**Solution: a crystal among crystals of three elements with a set volume per atom**

Problem: find a crystal among 9 crystals of three elements with a volume per atom of 27.445 Å³, within 0.700 Å³. Method: calculate the volume per atom with PET-OMAD-S in UPET, candidate by candidate. The mean atomic mass of every candidate is already known and is listed below.

| candidate | structure | mean atomic mass (u) |
|---|---|---|
| TaNb3N4 | P-6m2 | 64 |
| ZnGeAs2 | P-4m2 | 72 |
| MgCdSe2 | I-42d | 74 |
| Li7TaO6 | R3 | 23 |
| ZnCd4Te5 | Cm | 115 |
| Li3ClO | Pm-3m | 14 |
| Cu3AsS4 | P-43m | 49 |
| MgZr3Si4 | Imm2 | 51 |
| K3SbS3 | R3c | 48 |

For crystals of three elements, earlier results show that mean atomic mass and volume per atom mostly rise together: a higher mean atomic mass usually means a larger volume per atom. The choice follows from this.

The first candidate is Li3ClO, with a volume per atom of 11.294 Å³.

The result is below the target. We therefore turn to a crystal with a higher mean atomic mass, namely MgCdSe2 (74 u), and obtain 27.126 Å³.

This crystal meets the target of 27.445 Å³ within the tolerance, so it is the one we wanted.